I want to find the pressure at which Tl (hcp) has a volume per atom of 31.235 Å³, to within 0.100 Å³. The runs use PBE in SIESTA. The setup allows runs at 0, 0.5, 1 and 2 GPa, with no settings in between or beyond these.

The run at 0 GPa comes out at 31.839 Å³. The value so far is too high. Since pressure lowers the volume per atom, the next run moves to 1 GPa, which gives 30.775 Å³. From the last two runs, a linear estimate gives 0.57 GPa. The closest setting available is 0.5 GPa, and it gives 31.282 Å³. The target of 31.235 Å³ is now met within the tolerance, so the search ends after three runs.